For Mo2SeS3 (P3m1), the strain along [1-100] under uniaxial stress giving a volume per atom of 18.26 Å³ within 0.01 Å³ is searched for, using MACE-MPA-0+D3(BJ) as implemented in MACE 0.3.16. The settings considered here are restricted to -1, -0.5, 0, +0.5 and +1 %.

Starting at 0 %, the calculation gives 18.32 Å³. It is known that stretching a crystal usually gives it more volume. With the current value too high, the calculation was therefore repeated at -0.5 %, which yielded 18.26 Å³. This lies within the tolerance, and the search was concluded after two runs.